# The pressure at which Cs2SnPbBr3Cl3 (Pm) reaches a given lattice parameter b

The question here is what pressure brings the lattice parameter b of Cs2SnPbBr3Cl3 (Pm) to 5.989 Å, within 0.020 Å. Runs with PBE in ABINIT are used to find it. The data set contains runs for 0, 1.5, 3 and 4.5 GPa, and for no other settings.

The search starts at 0 GPa, where the result is 6.039 Å.

We know that pressure usually shortens the lattice parameters. With the value so far too high, the next run is placed at 1.5 GPa. It gives 5.950 Å.

No available setting gives a result close enough to 5.989 Å. The target lies between the results of two neighbouring settings, 0 GPa and 1.5 GPa, and neither is within the tolerance. 1.5 GPa comes closest, with 5.950 Å. On a straight line between the two results, the target falls at about 0.8 GPa.